### CuBSe2 (I-42d): finding the strain along [110] under uniaxial stress that gives the wanted volume per atom

At which strain along [110] under uniaxial stress does the volume per atom of CuBSe2 (I-42d) reach 16.65 Å³, within 0.02 Å³? I answered this with PBEsol calculations in the unnamed code. The only settings available for runs are -3, -1.5, 0, +1.5 and +3 %.

I began with 0 % and got 16.54 Å³.

The result so far is too low. Since stretching a crystal usually gives it more volume, I moved to +3 %, which gives 16.76 Å³.

By a straight line through the two latest results the target lies at about +1.5 %. At +1.5 %, the closest available, I get 16.65 Å³.

This meets the target of 16.65 Å³ within the tolerance, and I stopped after three runs.